**Using biaxial strain in the (11-20) plane to adjust the mean nearest-neighbour distance of MgCN2 (R-3m)**

For MgCN2 (R-3m), the mean nearest-neighbour distance depends on the biaxial strain in the (11-20) plane. We look for the setting that gives 1.4625 Å, within 0.0008 Å, using HSE06 in the unnamed code. The available settings are limited to -1.5, -1, -0.5 and 0 %. Other settings cannot be computed.

The first run, at -1 %, gives 1.4569 Å. Here the result is too low. Since stretching a crystal usually moves its atoms apart, we can tell where to look rather than guess. The next run uses 0 %, and it yields 1.4650 Å. Drawing a straight line through the last two results, we expect the target near -0.31 %. We run at -0.5 %, the closest setting available, and obtain 1.4609 Å. No setting gives a result within the tolerance. The target, 1.4625 Å, lies between the results for the neighbours -0.5 % and 0 %. The closer of these is -0.5 %, at 1.4609 Å. If we interpolate linearly, the target would be reached at about -0.30 %.